The question is which of 11 crystals of 5 elements has an effective electron mass of 0.103 mₑ, to within 0.020 mₑ. We answer it with PBEsol calculations in VASP, one candidate at a time. Earlier calculations provide the band gap for every candidate, as the following table shows.

```
candidate             band gap (eV)
BaLi2MgP2O8 (P-3m1)             5.0
Ca2MgCd2HgO6 (Cm)               0.8
YAl2Ga2InP6 (Cm)                1.2
Y2Sc2GaIn2N7 (Imm2)             1.2
Zn3Ga3SbAs2S3 (Cm)              0.5
KCdHCO3 (P-6m2)                 1.3
RbK2Ta3B2O12 (Amm2)             2.7
MgZnCdHgS4 (P3)                 1.0
Cs2CdPbBr3Cl3 (Pmmm)            0.9
BaCaZrHfO6 (Pmmm)               3.3
MgAlInTe2S2 (C2)                1.5
```

In earlier results for crystals of 5 elements, the effective electron mass is mostly larger where the band gap is larger. This guides which candidate we examine next.

The first candidate, BaCaZrHfO6, gives 0.480 mₑ.

Being above the target, this points to a crystal with a smaller band gap, and Zn3Ga3SbAs2S3, at 0.5 eV, yields 0.099 mₑ.

This crystal therefore matches the target of 0.103 mₑ, and the search stops after two runs.